Question: what strain along [0001] under uniaxial stress gives Mo2Se3S (P3m1) an effective hole mass of 1.171 mₑ, within 0.020 mₑ? The runs below use r2SCAN as implemented in VASP. Before these calculations, all structures were relaxed with PBE+D3(BJ). I can run calculations only at the following settings: 0, +1.2, +2.4 and +3.6 %.

I start at +3.6 % and obtain 1.405 mₑ. My first run used the setting at one end of the range, and its result came out too high. That leaves only settings on one side, so I ran +2.4 % next, which gives 1.289 mₑ. Fitting a straight line to the last two runs, I expect the target near +1.2 %. The run at +1.2 %, the nearest option, gives 1.175 mₑ. This result lies within the tolerance of the target, and I stop after three runs.